I wanted one of 10 crystals that contain germanium with a density of 10.65 g/cm³, within 0.30 g/cm³. The candidates were calculated one by one with PBE in Quantum ESPRESSO. For each candidate, the mean atomic mass is already available:

```
candidate         mean atomic mass (u)
GeSn2S3 (P-3m1)                   67.7
PtGe2 (I4/mmm)                   113.4
Si3Ge5Pb2 (R3m)                   86.2
Si2GeSn3N8 (Pm)                   42.6
Ca2LiGe (F-43m)                   39.9
GeSnO3 (Amm2)                     47.9
Ca2CdGeO5 (Pmm2)                  38.4
ZrNbGe2O6 (Amm2)                  42.5
Si14GeC (P-42m)                   29.9
PdIrGe2 (Pmc2_1)                 111.0
```

Earlier results for crystals that contain germanium show that a higher mean atomic mass mostly goes with a higher density, so that's a useful guide for picking the next candidate. I started with Si3Ge5Pb2, which gives 5.47 g/cm³. Since the result is below the target, I picked a crystal with a higher mean atomic mass, PtGe2 with 113.4 u, and got 10.72 g/cm³. PtGe2 comes out at 10.72 g/cm³, which is close enough to 10.65 g/cm³. The search took two runs.